### Screening crystals of space group P3m1 that contain nitrogen for a wanted shear modulus

The task is to pick, from 11 crystals of space group P3m1 that contain nitrogen, a crystal whose shear modulus is 113.0 GPa, within 5.0 GPa. The shear modulus is computed with PET-OMAD-S in UPET 0.3.1, one candidate after another. From earlier calculations, the formation energy of each candidate is already known:

| candidate | formation energy (eV/atom) |
|---|---|
| ZrNb2CN2 | -1.2090 |
| ScGaInN3 | -0.6621 |
| Ga3AlN4 | -0.8283 |
| MgTiAlInN4 | -0.8262 |
| GaInB2N4 | -0.2467 |
| CdSiN2 | -0.2381 |
| YScGaN3 | -1.3094 |
| TaV2WCN3 | -0.8320 |
| TaW2MoN4 | -0.3920 |
| HfTi2Mo3N6 | -1.1077 |
| InBSbN | 0.0957 |

To choose the next candidate, it helps that for crystals of space group P3m1 that contain nitrogen a higher formation energy has mostly gone with a lower shear modulus in earlier results.

For the first calculation I took TaV2WCN3. The result is 210.5 GPa. This is too high. Going to a higher formation energy leads to InBSbN, at 0.0957 eV/atom, which gives 41.7 GPa. A linear estimate based on the last two results points to a formation energy of around -0.2962 eV/atom. I took GaInB2N4, whose formation energy of -0.2467 eV/atom is closest, and got 77.8 GPa. From a straight line through the two most recent results, the target should sit at a formation energy of about -0.5806 eV/atom. The best match left is ScGaInN3 at -0.6621 eV/atom, giving 93.5 GPa. That falls short, so the next candidate is Ga3AlN4, with a lower formation energy of -0.8283 eV/atom. Its result is 104.3 GPa. After five runs, the search ends without a match. Going by the results so far and the rule that guided the search, the crystal we want should have a formation energy between -0.8320 eV/atom and -0.8283 eV/atom, but none of the candidates left untried falls in that range. The closest result was that of Ga3AlN4, at 104.3 GPa.